## Search over biaxial strain in the (0001) plane for a specified density of SiC (R3m)

This entry records a search for the biaxial strain in the (0001) plane at which SiC (R3m) has a density of 3.218 g/cm³, to within 0.004 g/cm³. All runs use PBEsol in VASP 6.6.1. It should be recorded that runs were possible at 0, +0.5, +1 and +1.5 % and at no other settings.

At +1.5 %, the result was 3.131 g/cm³. The present result is too low, and because stretching a crystal usually lowers its density, the appropriate side of the range is clear. The next run, at +0.5 %, returned 3.188 g/cm³.

The last two results, joined by a straight line, indicate roughly −0.03 %. At 0 %, the closest setting, the result was 3.216 g/cm³. This result falls within the accepted tolerance around the target of 3.218 g/cm³. No further setting was tested.